### How I found the strain along [010] under uniaxial stress for a chosen mean nearest-neighbour distance in Na2Bi2SeS3 (Imm2)

The question is at which strain along [010] under uniaxial stress the mean nearest-neighbour distance of Na2Bi2SeS3 (Imm2) reaches 2.8134 Å, within 0.0020 Å. I answered it with PET-OMat-S calculations in UPET. The only settings I can do runs at are -3.6, -2.4, -1.2 and 0 %.

At 0 % the first calculation gives 2.8357 Å. The current value is too high. I went to −2.4 % because stretching a crystal usually moves its atoms apart, and that run returned 2.8146 Å. That falls inside the tolerance, and the search took two runs in total.